## The volume per atom of crystals of four elements and a search for a target value

Our candidates are 10 crystals of four elements. The goal is a volume per atom of 21.24 Å³, within 0.30 Å³. Each calculation uses SevenNet-0 in SevenNet 0.13.0 and covers one crystal.

We do not need to calculate the mean atomic mass. It is known for all candidates:

```
candidate   structure  mean atomic mass (u)
SrCdCuPd        F-43m                    92
ZrHfRe2W2        Imm2                   168
Na2CuAgO4        Amm2                    35
ScAgGe2O6         R-3                    39
Ca2HfSnO6       Fm-3m                    47
LiMg2Cd3O8        R3m                    37
Ba2BiSbO6         R-3                    70
TiRuGe2O8        Imm2                    35
PdPtSbI          P3m1                   138
LaLuSc2O6       P-3m1                    50
```

Earlier results for crystals of four elements link the two properties: a higher mean atomic mass mostly comes with a larger volume per atom. This holds for crystals of four elements, and we use it to guide the choice.

The first candidate is LiMg2Cd3O8. Its volume per atom comes out as 13.16 Å³. We are below the target. So we look for a higher mean atomic mass. PdPtSbI, at 138 u, gives 22.91 Å³. The result is too high. We move to a lower mean atomic mass and take SrCdCuPd (92 u). It gives 21.44 Å³. The search is over after three runs: this crystal is the one we were looking for.